# A crystal with the wanted effective electron mass among crystals of 5 elements

Which of 12 crystals of 5 elements reaches an effective electron mass of 0.23 mₑ, within 0.01 mₑ? We compute candidates one by one using r2SCAN in VASP 6.6.1. The band gaps of the candidates come from earlier calculations and are listed below.

| candidate | structure | band gap (eV) |
|---|---|---|
| Ag2HgSiTe3O | Cm | 0.538 |
| Sc3ZnGaCdO8 | R3m | 3.221 |
| Zn6Cd6Te2SeS9 | P31m | 1.170 |
| Cs2InAgClF5 | I4mm | 2.502 |
| ScAl2GaIn2N6 | Cm | 2.024 |
| Al5Ga3In4As6P6 | P1 | 1.086 |
| Sc4HfSi2GeO14 | Cm | 4.971 |
| Na2InH4BrO4 | P4/nmm | 3.930 |
| AlGa3SbAsP2 | Pm | 0.630 |
| Cs2SnPbBr2Cl4 | I4/mmm | 1.355 |
| Mg2ZnHgTe3S | Pmm2 | 1.028 |
| GaAgHg2SeS3 | Cm | 0.417 |

The choice follows a trend from earlier results: in crystals of 5 elements, the band gap and effective electron mass mostly rise together, so a larger band gap points to a larger effective electron mass.

First candidate: AlGa3SbAsP2. Its effective electron mass comes out at 0.14 mₑ.

We need a higher value and turn to Mg2ZnHgTe3S, with a larger band gap of 1.028 eV. It returns 0.15 mₑ.

We fit a straight line to the last two results and find a band gap of about 4.212 eV. Among the rest, Na2InH4BrO4 (3.930 eV) is nearest. It gives 0.43 mₑ.

The linear estimate from the last two results points to a band gap near 1.857 eV. The closest remaining candidate is ScAl2GaIn2N6, at 2.024 eV. Result: 0.24 mₑ.

The result meets the target of 0.23 mₑ, so this crystal is the answer.